You wanted to know at which thickness of a hydrogen-capped film with (111) faces C (diamond) has an ionisation energy of 3.496 eV, to within 0.030 eV. I ran PBEsol in Quantum ESPRESSO at several settings to find out. Runs are possible at 4.1, 8.2, 12.3 and 16.4 Å and at no setting in between.

First I tried 4.1 Å and got 4.112 eV. After the first result came back too high at an end of the range, the search could only go one way. 8.2 Å was next in line and returned 3.697 eV.

That went the right way but not far enough, so I went further, to 16.4 Å. It gave 3.478 eV. Since that falls inside the tolerance, no further runs were needed. In total it took three runs.